Selecting from crystals of three elements by transverse speed of sound

The task: find which of 13 crystals of three elements reaches a transverse speed of sound of 3.0 km/s, within 0.1 km/s, calculating one candidate at a time with PBE+D3 in SIESTA.

The mean nearest-neighbour distance of the candidates, taken from earlier calculations, is listed below.

```
candidate                  mean nearest-neighbour distance (Å)
Na6CdBr8 (Fm-3m)                                         2.902
Ga2CdTe4 (I-4)                                           2.695
Ga2CdSe4 (I-4)                                           2.489
GaInP2 (P-4m2)                                           2.449
ZnGeAs2 (I-42d)                                          2.463
Li4AsH (I4_1/a)                                          1.936
Na6CdI8 (Fm-3m)                                          3.122
LaAlO3 (cubic perovskite)                                2.056
CdHgS2 (P-4m2)                                           2.531
Mg4TeSe3 (P-43m)                                         2.616
Ga4As3P (P-43m)                                          2.436
RbMgF3 (cubic perovskite)                                2.236
Cd4TeSe3 (P-43m)                                         2.668
```

For crystals of three elements, earlier results link a larger mean nearest-neighbour distance to lower values of transverse speed of sound in most cases, which guides the choice of candidate.

The first candidate is Na6CdBr8, with a transverse speed of sound of 1.7 km/s.

Too low. Moving to a smaller mean nearest-neighbour distance, the next candidate is ZnGeAs2 (2.463 Å), which yields 2.7 km/s.

Linear estimate from the last two results: a mean nearest-neighbour distance of about 2.331 Å. Next is RbMgF3, nearest at 2.236 Å, giving 3.3 km/s.

The last two results, joined by a straight line, suggest a mean nearest-neighbour distance of about 2.350 Å. Among the rest, Ga4As3P (2.436 Å) is nearest. It gives 3.0 km/s.

This is the crystal that was looked for, and the search ends.